At which share of Sn replaced by Ge does the band gap of ScAuSn (half-Heusler) come to 0.250 eV, within 0.006 eV? This is determined from AM05 calculations carried out in VASP 6.6.1. The crystal structures used here had previously been relaxed with r2SCAN. The set of settings at which runs are possible is limited to 25, 50, 75 and 100 %.

Starting at 50 %, the calculation returns 0.202 eV. The value falls short of the target. Since one run does not indicate the direction of change, a second calculation is made at 25 %. It gives 0.171 eV. The straight line through the two most recent results meets the target at roughly 89 %. At 100 %, the nearest setting that can be used, the calculation gives 0.301 eV. Linear estimation from the last two results places the target near 71 %. The closest setting available is 75 %, where the value is 0.250 eV. The target, 0.250 eV, is thus reached within the tolerance after four runs.